The task was to find, among 12 crystals of two elements, one whose minimum direct gap was 1.2 eV within 0.2 eV. Candidates were calculated one at a time with RPBE in SIESTA. The geometries used here came from an earlier relaxation with PBEsol. Each candidate's mean atomic mass, known beforehand, is listed here.

| candidate | mean atomic mass (u) |
|---|---|
| Al2O3 (Pbcn) | 20 |
| Si3Ge2 (C2/m) | 46 |
| SiGe9 (Imm2) | 68 |
| AlN (zinc blende) | 20 |
| Sn3N4 (P6_3/m) | 59 |
| Si11Ge (Cm) | 32 |
| Zr3N4 (I-43d) | 47 |
| GeTe (R3m) | 100 |
| Sn3N4 (I-43d) | 59 |
| WO3 (P6/mmm) | 58 |
| SiO2 (P2_1) | 20 |
| Ga2O3 (R-3c) | 37 |

We relied on a trend seen earlier for crystals of two elements, where those with a higher mean atomic mass mostly had a smaller minimum direct gap. First, SiGe9 was calculated and gave 0.5 eV. Since the result was too low, we chose Sn3N4 (P6_3/m), with a lower mean atomic mass of 59 u. It gave 0.3 eV. Against the rule, the result for Sn3N4 (P6_3/m) was further from the target. Factors other than the mean atomic mass played a part, and the search went on. To bring the value up, we picked Zr3N4, with a lower mean atomic mass of 47 u, and obtained 1.7 eV. The value exceeded the target, so we moved to a higher mean atomic mass and took WO3 (58 u), which gave 1.3 eV. This crystal was the one sought, which ended the search.